**Crystals with the zinc-blende structure: selection by maximum zone-centre phonon frequency without LO shift**

For 8 crystals with the zinc-blende structure, the question is which one reaches a maximum zone-centre phonon frequency without LO shift of 200.6 cm⁻¹ within 8.0 cm⁻¹. One candidate after another is calculated with r2SCAN, using GPAW. Earlier calculations give the bulk modulus of each candidate, as listed below.

| candidate | bulk modulus (GPa) |
|---|---|
| ZnTe | 50 |
| ZnS | 80 |
| GaP | 90 |
| ZnO | 153 |
| ZnSe | 66 |
| HgTe | 40 |
| InSb | 45 |
| CdSe | 52 |

Guided by earlier results for crystals with the zinc-blende structure, in which a higher bulk modulus mostly came with a higher maximum zone-centre phonon frequency without LO shift, the search picks its candidates accordingly.

First in line is ZnS. Its calculated maximum zone-centre phonon frequency without LO shift is 276.1 cm⁻¹. Since the result exceeds the target, the next candidate is CdSe, with a lower bulk modulus of 52 GPa. Its result is 164.0 cm⁻¹. A straight line through the last two results places the target at a bulk modulus of about 61 GPa. Of the remaining candidates, ZnSe comes closest (66 GPa), and it gives 204.9 cm⁻¹. The result matches the target of 200.6 cm⁻¹ within the tolerance, so this is the crystal that was looked for.